At which biaxial strain in the (100) plane does the minimum direct gap of Sr2TiSnO6 (I4/m) come to 5.399 eV within 0.008 eV? This was determined from a series of GLLB-SC calculations performed with GPAW 26.7.0. The crystal structures had previously been relaxed with PBEsol. Runs are available at -1.5, -1, -0.5 and 0 % and at no other settings.

The initial setting of 0 % results in 5.341 eV. Since the first run was made at an extreme setting and the value obtained was too low, the remaining settings all lie on one side. Of these, -0.5 % is the next, and it gives 5.396 eV. With the target of 5.399 eV now matched within the tolerance, the search ends after two runs.